## Dependence of the band gap of HfO2 (P4_2/nmc) on the shear strain between [001] and [100]

This section determines the shear strain between [001] and [100] that brings the band gap of HfO2 (P4_2/nmc) to 4.708 eV, to within 0.004 eV, using PBE as implemented in FLEUR MaX-R8.1. Structural relaxation was done separately, with PBEsol, before the properties were calculated. Calculations are available only at the settings 0, +1.5, +3 and +4.5 %.

The first run, at 0 %, gives 4.676 eV. The result of the first run, made at an end of the range, is too low. Only settings on one side are left, and +1.5 % comes next, giving 4.684 eV.

The value moved toward the target without reaching it. Continuing in the same direction, a run at +3 % gives 4.707 eV. The result falls within the tolerance, which ends the search after three runs.